## Search over biaxial strain in the (001) plane for a target mean nearest-neighbour distance in AlGa3P4 (P-43m)

The target is a mean nearest-neighbour distance of 2.377 Å for AlGa3P4 (P-43m), with a tolerance of 0.002 Å. We vary the biaxial strain in the (001) plane and compute each setting with PBE+D3(BJ) in GPAW. Runs are possible only at -3, -1.5, 0, +1.5 and +3 %, and the search therefore stays within this set.

At −3 %, the first calculation yields 2.342 Å. The current value is too low. Since stretching a crystal usually moves its atoms apart, the search moves to −1.5 %, which gives 2.354 Å.

A straight line through the last two runs reaches the target at about +1.4 %. The nearest available setting is +1.5 %, and it gives 2.378 Å. This lies within the tolerance, and the search ends after three runs.